For CdCN2 (R-3m), the thickness of a film with (11-20) faces giving a mean nearest-neighbour distance of 1.4917 Å within 0.0010 Å is located with r2SCAN+D3(BJ) calculations in the unnamed code. Computations were restricted to 5.3, 8.8, 12.3 and 15.9 Å.

We start at 8.8 Å, which gives 1.4857 Å. This falls short of the target, and a single point does not show which way to move. A run at 15.9 Å gives 1.4962 Å. With the target between the values at 8.8 Å and 15.9 Å, the next run is at the intermediate setting 12.3 Å. It gives 1.4922 Å. The result matches the target of 1.4917 Å within tolerance, and no further runs are needed.

The following table collects all runs from the preceding description, in the order in which they were made.

```
thickness (Å),mean nearest-neighbour distance (Å)
8.8,1.4857
15.9,1.4962
12.3,1.4922
```